### Finding the biaxial strain in the (0001) plane that gives In3BiO6 (R3) the wanted volume per atom

Task: find the biaxial strain in the (0001) plane at which the volume per atom of In3BiO6 (R3) reaches 14.321 Å³, within 0.020 Å³. We answer this with MACE-MPA-0 calculations in MACE. Pick the setting from this list: -1, 0, +1 and +2 %. Other values cannot be run.

The search starts at 0 %, with a result of 14.079 Å³. The current value is too low. Because stretching a crystal usually gives it more volume, the next setting is +1 %. This run gives 14.201 Å³. We draw a straight line through the last two results. It meets the target at about +2.0 %. We run at +2 %, the closest setting we have, and get 14.329 Å³. With 14.329 Å³ at +2 %, the target is met. In total we made three runs.

Here are all the runs, listed in the order in which they were done.

```json
[
  {"strain (%)": 0, "volume per atom (Å³)": 14.079},
  {"strain (%)": 1, "volume per atom (Å³)": 14.201},
  {"strain (%)": 2, "volume per atom (Å³)": 14.329}
]
```